## Searching crystals of space group C2/m for a target formation energy

Which of 10 crystals of space group C2/m has a formation energy of -1.501 eV/atom, within 0.050 eV/atom? The formation energy is calculated for one candidate at a time with r2SCAN in GPAW 26.7.0. For each candidate, the mean nearest-neighbour distance is already known from previous calculations:

```
candidate  mean nearest-neighbour distance (Å)
Sn3Te2Se                                  3.07
HfSi3O8                                   1.81
ZrNbRe2                                   2.77
HfTiSn2S8                                 2.50
Na6ZnSn2                                  2.96
Ta2NbC3                                   2.22
SiGePb2O8                                 1.88
Li2ScAsS4                                 2.58
RbSb2                                     3.17
MgAlMo4                                   2.68
```

Among crystals of space group C2/m, a larger mean nearest-neighbour distance has mostly gone with a higher formation energy in earlier results, and the search uses this.

First comes Ta2NbC3, whose formation energy is -0.732 eV/atom.

The last value is too high. A smaller mean nearest-neighbour distance points to HfSi3O8, at 1.81 Å, which gives -2.902 eV/atom.

The last value is too low. A larger mean nearest-neighbour distance points to SiGePb2O8, at 1.88 Å, which gives -1.496 eV/atom.

The search ends with SiGePb2O8: its value of -1.496 eV/atom meets the target.